### Tuning the density of SrF2 (fluorite) by biaxial strain in the (001) plane

Using PBE+D3(BJ) in Quantum ESPRESSO 7.5, I searched for the biaxial strain in the (001) plane at which SrF2 (fluorite) has a density of 4.345 g/cm³, within 0.007 g/cm³. Only the settings -2.4, -1.6, -0.8 and 0 % are open to calculation here.

A first calculation at 0 % gives 4.257 g/cm³. So far the value is too low. Since stretching a crystal usually lowers its density, I moved to −1.6 %, which gives 4.346 g/cm³. I accepted this value, since it lies within the tolerance, and made no further runs.